### Finding the biaxial strain in the (001) plane that gives Hf2TiGeO8 (Cm) the wanted band gap

This page tracks a search: what biaxial strain in the (001) plane brings the band gap of Hf2TiGeO8 (Cm) to 2.98 eV, to within 0.01 eV? The calculations use optB88-vdW in SIESTA. We take the structures from an earlier relaxation with r2SCAN. We can run the calculations only at -0.5, 0, +0.5 and +1 %.

At +1 %, the first calculation yields 2.95 eV.
Our first run sits at an extreme setting, and its value comes out too low. Only settings on one side remain, so we try +0.5 % next, which gives 2.98 eV.
This lies within the tolerance, so the search stops here after two runs.